Locating the biaxial strain in the (0001) plane that gives AlN (wurtzite) a chosen density

This brief seeks the biaxial strain in the (0001) plane that brings the density of AlN (wurtzite) to 3.274 g/cm³ within 0.006 g/cm³, using AM05 in SIESTA 5.4.2. Only the following settings can be calculated: -2.4, -1.6, -0.8 and 0 %.

At −1.6 %, the first result is 3.313 g/cm³.

Current value: too high. As stretching a crystal usually lowers its density, the search turns to 0 %, which returns 3.237 g/cm³.

A straight line through the last two runs reaches the target at about −0.78 %. The nearest available setting is −0.8 %, which gives 3.274 g/cm³.

That is close enough to 3.274 g/cm³, and the search finishes here.

Each run mentioned above appears in the following table, earliest first.

```
strain (%),density (g/cm³)
-1.6,3.313
0,3.237
-0.8,3.274
```